## A crystal with a wanted ionisation energy among films with (110) faces

We are given 12 films with (110) faces and need one with an ionisation energy of 5.5 eV, to within 0.1 eV. Candidates are calculated one by one using LDA in GPAW.

Before starting, we collect the mean nearest-neighbour distance of each candidate from earlier calculations in a table.

\begin{tabular}{lrrr}
\hline
candidate & crystal structure & film & mean nearest-neighbour distance (Å) \\
\hline
InCuTe2(110) & I-42d & 4.3 Å & 2.5346 \\
InAlN2(110) & I-42d & 8.2 Å & 1.9000 \\
GaCuSe2(110) & I-42d & 5.9 Å & 2.3375 \\
Ga2AsP(110) & – & 8 Å, As at the surface & 2.3477 \\
ZnTe(110) & zinc blende & 10.6 Å & 2.5543 \\
Zn2Ge2BiAs3(110) & – & 8 Å, Bi at the surface & 2.4167 \\
SiO2(110) & I-4 & 18.5 Å & 1.6054 \\
Sc2InN3(110) & I4/mmm & 4.5 Å & 2.1325 \\
GaAs(110) & – & 8 Å, As at the surface & 2.4273 \\
CdSe(110) & rock salt & 4.0 Å & 2.5604 \\
SnS2(110) & I-42d & 7.6 Å & 2.3274 \\
CuPN2(110) & I-42d & 9.3 Å & 1.7057 \\
\hline
\end{tabular}

For films with (110) faces, a larger mean nearest-neighbour distance mostly goes with a lower ionisation energy, as earlier results show. We use this to choose.

To start, we take CdSe(110), which gives 5.3 eV.

As the value falls short of the target, the next candidate should have a smaller mean nearest-neighbour distance. This is InCuTe2(110), at 2.5346 Å, which gives 5.0 eV.

Contrary to expectation, InCuTe2(110) takes us further from the target, a sign that mean nearest-neighbour distance is not all that counts. We continue searching. To bring the value up, the next candidate has a smaller mean nearest-neighbour distance: Ga2AsP(110) (2.3477 Å). It returns 5.2 eV.

From a linear estimate, the target corresponds to a mean nearest-neighbour distance near 2.0674 Å. The closest remaining crystal is Sc2InN3(110), at 2.1325 Å, and its result is 4.3 eV.

For Sc2InN3(110), the outcome runs against the tendency, so mean nearest-neighbour distance does not account for everything. The search goes on. To bring the value up, the next candidate has a smaller mean nearest-neighbour distance: SiO2(110) (1.6054 Å). It returns 8.1 eV.

A straight line through the last two results puts the target at a mean nearest-neighbour distance of about 1.9660 Å. Of the remaining candidates, InAlN2(110) (1.9000 Å) comes nearest and gives 5.5 eV.

Here we have found the crystal in question, and no further run is needed.